The question now is at which pressure the lattice parameter c of GeBi2Te2S2 (Imm2) reaches 11.98 Å, to within 0.04 Å. I answer it with r2SCAN+rVV10+SOC calculations in the unnamed code. The runs I have available cover 0, 2, 4 and 6 GPa and nothing in between.

At 6 GPa I obtain 11.27 Å. The current result is too low. I use the fact that pressure usually shortens the lattice parameters, so 4 GPa is the natural next step. It gives 11.44 Å. I have not gone far enough yet, although the direction is right. At 0 GPa I get 11.97 Å. That is within the tolerance, so I stop here.